# Setting the strain normal to the plane of Al2CoNi (P2/m) by biaxial strain in the (010) plane

Which biaxial strain in the (010) plane gives Al2CoNi (P2/m) a strain normal to the plane of 0.7 %? A deviation of up to 0.1 % is accepted. The strain normal to the plane is calculated with PBEsol in VASP. Only -1.5, -0.75, +0.75 and +1.5 % are open to calculation.

Start at +1.5 %. This gives -1.2 %.

The result is too low, and a crystal that is stretched in a plane usually gets thinner across it. So +0.75 % is the next setting. It yields -0.6 %.

By a linear estimate, the target lies at about -0.87 %. The closest available setting is -0.75 %, and it gives 0.7 %.

This is within the tolerance. The search ends.